This search looks for the biaxial strain in its plane at which MoSeS (single layer) has a minimum direct gap of 1.491 eV, within 0.020 eV. Each run uses PBE in FLEUR. The crystal structures were relaxed with PBEsol before these calculations. Runs are available only at -2, -1, 0, +1 and +2 %.

Run one is at 0 % and gives 1.701 eV. This lies above the target. A single run cannot show the trend, so the next run is at +2 %. The result is 1.488 eV. No further runs are needed. The tolerance is met. Between the runs, interpolation gives about +1.97 % for exactly 1.491 eV.